## Target volume per atom of ZnSb (Pbca): scan over pressure

We searched for the pressure that brought the volume per atom of ZnSb (Pbca) to 21.7 Å³, within 0.1 Å³, using LDA calculations in SIESTA. Runs could be carried out only at 0, 2, 4, 6 and 8 GPa.

The first run, at 0 GPa, gave 22.9 Å³. The result was too high, and it is known that pressure lowers the volume per atom. The search therefore moved to 2 GPa, which gave 22.3 Å³.

A linear estimate from the last two runs put the target at about 4.0 GPa, so we ran at 4 GPa, the closest setting available. It gave 21.7 Å³. This was within the tolerance, and the search ended there.